The question is which pressure gives Sr2TiSnO6 (P4/mmm) a band gap of 2.985 eV, with a tolerance of 0.010 eV. WC calculations in SIESTA 5.4.2 settle it. The available settings are 0, 2, 4 and 8 GPa. No other setting can be run.

First, 0 GPa: the run gives 2.861 eV. The search began at the limit of the available settings, and the result there was too low. With only one direction left open, the next run took 4 GPa and returned 2.982 eV. That result is within the tolerance, and the search stops after two runs.